Which of the crystals of space group P3m1 has the wanted shear modulus

Using MACE with MACE-MPA-0, the shear modulus is calculated for one of 11 crystals of space group P3m1 after another, until one comes within 4 GPa of 120 GPa.

For each candidate, the mean nearest-neighbour distance is known from earlier calculations:

```
candidate       mean nearest-neighbour distance (Å)
MgCd2Co3O6                                     2.02
EuZn2AsP                                       2.61
SiGe7                                          2.45
InNi2AgSb                                      2.62
In2Co3Cu3Ag3Pd                                 2.59
Si7GeC8                                        1.91
Pb6Te2Se3S                                     3.14
HfCr5CN5                                       2.06
HfNbN                                          2.21
Al2CoCu                                        2.51
CoNiRuSi6                                      2.34
```

As a guide, earlier results show that crystals of space group P3m1 with a larger mean nearest-neighbour distance mostly have a lower shear modulus. A first calculation for HfNbN yields a shear modulus of 82 GPa. Too low. Moving to a smaller mean nearest-neighbour distance, the next choice is Si7GeC8 (1.91 Å), which yields 154 GPa. A straight line through the last two results puts the target at a mean nearest-neighbour distance of about 2.05 Å. Of the candidates left, HfCr5CN5 comes nearest, at 2.06 Å, and gives 121 GPa. So this is the crystal in question, and the search stops after three runs.